For MgSiO3 (R-3), we look for the pressure that brings the Debye temperature to 933.6 K, allowing a tolerance of 3.0 K. Each run is a calculation with PET-OMAD-S in UPET 0.3.1. The calculations are limited to a fixed set of settings, namely 0, 3, 6, 9 and 12 GPa, and no values in between are available.

A first run at 0 GPa yields 918.2 K. The first run used a setting at one end of the available range, and its value came out too low. Only settings on one side remain, so the next run uses 3 GPa. It gives 935.6 K. This result is within the tolerance, so the search is finished. Interpolated between the runs, the exact value of 933.6 K would lie near 2.66 GPa.